## Which of the crystals that contain gallium has the wanted formation energy

Problem: which of the 11 crystals that contain gallium has a formation energy of −0.175 eV/atom, to within 0.030 eV/atom? The formation energy is calculated with PBEsol in SIESTA, one candidate at a time. We begin with the volume per atom of each candidate, known from earlier calculations.

```
candidate      structure  volume per atom (Å³)
Al7GaCu4             R3m                  15.9
Ga4InSb3As2          R3m                  27.7
Al2Ga3Sb2As2P         Cm                  24.8
YSc4GaN6            P4mm                  11.6
Ga2PbH2            P-3m1                  15.2
AlGaInSb3             Cm                  31.0
GaBP2              P-4m2                  15.7
MgGaN             P4/nmm                  12.7
GaSb2P3            I-4m2                  25.1
LiGaSiSe4            I-4                  24.5
MgGaInSnN4            Pm                  13.9
```

We are guided by earlier results for crystals that contain gallium: where the volume per atom is larger, the formation energy is mostly higher as well.

The calculation for AlGaInSb3, taken first, gives −0.103 eV/atom. Above target, so the next candidate has a smaller volume per atom. This is Ga4InSb3As2, at 27.7 Å³, giving −0.167 eV/atom. We have found the crystal matching −0.175 eV/atom, after two runs.